The task is to find which of 11 crystals that contain calcium has a minimum direct gap of 3.98 eV, within 0.06 eV. The minimum direct gap is calculated for one candidate at a time with PBE+U in SIESTA 5.4.2. The candidates and their mean nearest-neighbour distance, as obtained in earlier calculations, are as follows.

```
candidate                  mean nearest-neighbour distance (Å)
CaTiO3 (cubic perovskite)                               2.1163
SrCaTi2O6 (P4/mmm)                                      2.1223
SrCaHf2O6 (P4/mmm)                                      2.2275
SrCaTi2O6 (Pmm2)                                        2.1045
SrCaHf2O6 (Imm2)                                        2.1571
CaTiO3 (Amm2)                                           2.0246
Ba2CaTi3O9 (Cmm2)                                       2.1201
SrCaZr2O6 (P4/mmm)                                      2.2414
Cs2CaV4O12 (P4/mmm)                                     1.9081
SrCaZr2O6 (Imm2)                                        2.1701
SrCaTi2O6 (Imm2)                                        2.0731
```

Previous results for crystals that contain calcium point to a common tendency, namely that a larger mean nearest-neighbour distance mostly accompanies a larger minimum direct gap. This informs the choice.

1. The first calculation, for CaTiO3 (Amm2), yielded 2.91 eV.
2. As the value is too low, the search moved to a larger mean nearest-neighbour distance, choosing SrCaZr2O6 (Imm2) (2.1701 Å). The calculation gave 3.66 eV.
3. Drawing a straight line through the previous two results pointed to a mean nearest-neighbour distance of about 2.2322 Å. Among those left, SrCaHf2O6 (P4/mmm) (2.2275 Å) was closest. Its result was 4.00 eV.

This identifies the crystal in question, and no further candidates were examined.